Among 10 crystals of space group P1 that contain germanium, I looked for one with a lattice parameter a of 5.8570 Å within 0.0800 Å, calculating the lattice parameter a with PET-OMAD-S in UPET for one candidate at a time.

I list below the mean atomic mass of each candidate, which is known in advance.

```
candidate     mean atomic mass (u)
Si3Ge5                        55.9
Si8GeSn                       41.6
Mg4Si2GeSnN8                  28.5
Zn4Si2GeSnN8                  38.8
CdSiGeSnO7                    40.3
Si5GeSn2                      56.3
HfSiGe2N4O2                   44.0
GeSnBi2Te5                   138.6
Si10Ge5Sn                     47.7
Si22GeSn                      33.7
```

For crystals of space group P1 that contain germanium, previous results indicate that the lattice parameter a is mostly larger when the mean atomic mass is higher. This guided my selection. My first calculation was for Mg4Si2GeSnN8, giving 5.1257 Å. Since the result is below the target, the next candidate was Si5GeSn2, with a higher mean atomic mass of 56.3 u. This gave 7.0131 Å. A linear estimate from the last two results places the target near a mean atomic mass of 39.3 u. The nearest remaining candidate is Zn4Si2GeSnN8, with 38.8 u, which gave 5.1767 Å. A straight line through the last two results puts the target at a mean atomic mass of about 45.3 u. Of the remaining candidates, HfSiGe2N4O2 comes closest, at 44.0 u, and it gave 5.1685 Å. With HfSiGe2N4O2, the value went the wrong way, despite the rule of thumb. I conclude that the mean atomic mass is not all that counts, and I continued with the remaining candidates. Since the result is below the target, the next candidate was Si3Ge5, with a higher mean atomic mass of 55.9 u. This gave 5.8755 Å. With this result inside the tolerance, I identified this crystal as the one sought.